### Targeting a given substitution energy within copper-doped crystals

Among 8 copper-doped crystals, we seek one whose substitution energy is 8.16 eV within 0.30 eV, calculating candidates one by one with MACE-MPA-0 in MACE.

Earlier calculations provide the distance to the site's neighbours of all candidates, as summarized below.

```
candidate    crystal structure                      defect  mean distance to neighbours (Å)
NbN                    WC type  Cu-doped, cell of 36 atoms                             2.29
TiO2                  I4_1/amd  Cu-doped, cell of 54 atoms                             2.04
MnFeNi5Pt                 Immm  Cu-doped, cell of 32 atoms                             2.53
Zn2CdS3                   P3m1  Cu-doped, cell of 24 atoms                             2.30
FeNiB2                    Amm2  Cu-doped, cell of 24 atoms                             2.19
Zr2HfSnS2O6               Fmm2  Cu-doped, cell of 24 atoms                             2.12
CaH2                      Pnma  Cu-doped, cell of 24 atoms                             2.28
MgTiAl2O6                P-3m1  Cu-doped, cell of 40 atoms                             2.06
```

The choice is guided by earlier results for copper-doped crystals: in these, a larger distance to the site's neighbours mostly comes with a lower substitution energy.

The first candidate is Cu-doped MnFeNi5Pt, with a substitution energy of 0.69 eV.

With the result below the target, the search moves to a smaller distance to the site's neighbours and takes Cu-doped Zr2HfSnS2O6 (2.12 Å), which gives 7.95 eV.

This is the crystal that matches 8.16 eV, found after two runs.